The aim is to find the biaxial strain in the (010) plane at which the mean nearest-neighbour distance of AlIn2As3 (Cc) reaches 2.532 Å, within 0.002 Å. This is determined by calculations with PBEsol in GPAW. Calculations are available only at the following settings: -2, -1, 0, +1 and +2 %.

Starting at −1 %, the value obtained is 2.504 Å.

With the value too low, the relation that stretching a crystal usually moves its atoms apart determines the side on which to continue. The run at +1 % returns 2.525 Å.

On a linear estimate from the last two runs, the target lies near +1.7 %. The closest setting available is +2 %, and the result there is 2.533 Å.

This result is within the tolerance, and the search ends after three runs.